# Searching crystals that contain carbon for a chosen band gap

Using WC in GPAW 26.7.0, we will calculate the band gap of 12 crystals that contain carbon one by one until we find one at 2.142 eV, allowing a deviation of 0.080 eV. As a preparation step, all crystal structures were relaxed with PBEsol. As a starting point, the known mean atomic mass of every candidate is listed in the table below.

<table>
<tr><th>candidate</th><th>structure</th><th>mean atomic mass (u)</th></tr>
<tr><td>CaC2</td><td>C2/m</td><td>21.4</td></tr>
<tr><td>HfTa3WC5</td><td>Imm2</td><td>96.5</td></tr>
<tr><td>Si3GeC4</td><td>P3m1</td><td>25.6</td></tr>
<tr><td>Si4GeC</td><td>P-1</td><td>32.8</td></tr>
<tr><td>Si7SnC4</td><td>Cm</td><td>30.3</td></tr>
<tr><td>TiSiC2</td><td>R3m</td><td>25.0</td></tr>
<tr><td>Mn6GaSnC2</td><td>P4/mmm</td><td>54.2</td></tr>
<tr><td>HfSiC2</td><td>R3m</td><td>57.6</td></tr>
<tr><td>Pd4BC</td><td>I422</td><td>74.8</td></tr>
<tr><td>TaNbC2</td><td>P-6m2</td><td>74.5</td></tr>
<tr><td>ZrSi7C8</td><td>P3m1</td><td>24.0</td></tr>
<tr><td>CaC2</td><td>C2/c</td><td>21.4</td></tr>
</table>

Since earlier results for crystals that contain carbon show that a higher mean atomic mass mostly comes with a smaller band gap, the mean atomic mass gives us a hint about where to look.

The first candidate is HfTa3WC5, and its band gap comes out as 0.000 eV. This is too low, so a crystal with a lower mean atomic mass is taken next: Si7SnC4, with 30.3 u. It gives 0.000 eV. That falls short, so the next candidate is CaC2 (C2/m), with a lower mean atomic mass of 21.4 u. Its result is 2.125 eV. Here we have found the crystal we wanted, after three runs.